**Target mean nearest-neighbour distance of YSe (rock salt) and the corresponding pressure**

We require the pressure that brings the mean nearest-neighbour distance of YSe (rock salt) to 2.873 Å (tolerance 0.002 Å). Runs were made with SevenNet at the SevenNet-0 level. Runs are limited to 0, 1.5, 3 and 4.5 GPa, and no intermediate settings are available.

The initial run was made at 0 GPa and gave 2.890 Å. It is known that pressure usually brings the atoms closer together. As the present value is too high, the next run uses 3 GPa, which returns 2.859 Å.

Drawing a straight line through the two most recent results puts the target near 1.6 GPa. At 1.5 GPa, the closest available setting, the result is 2.874 Å. This is within tolerance of the target, so the search ends after three runs.